The band gap of crystals of space group I-42d that contain sulfur compared with a target value

Which of 8 crystals of space group I-42d that contain sulfur has a band gap of 1.994 eV, within 0.070 eV? The band gap is calculated with LDA in GPAW 26.7.0, one candidate at a time. Before these calculations, the structures had been relaxed with another method, r2SCAN. The mean atomic mass of each candidate is already known and is listed in the table below.

```
candidate,mean atomic mass (u)
CuInS2,61
InAgS2,72
AgGaS2,60
GaCuS2,49
AlCuS2,39
SnS2,61
LiInS2,46
GeS2,46
```

Within crystals of space group I-42d that contain sulfur, the band gap has mostly been smaller where the mean atomic mass is higher, according to earlier results. This rule, limited to crystals of space group I-42d that contain sulfur, steers the choice of candidates.

1. The first calculation, for GaCuS2, gives a band gap of 0.703 eV.
2. Since the result lies below the target, we turn to a crystal with a lower mean atomic mass. This is LiInS2, at 46 u, and it gives 2.009 eV.

With this result the search is complete, and this is the crystal that was looked for.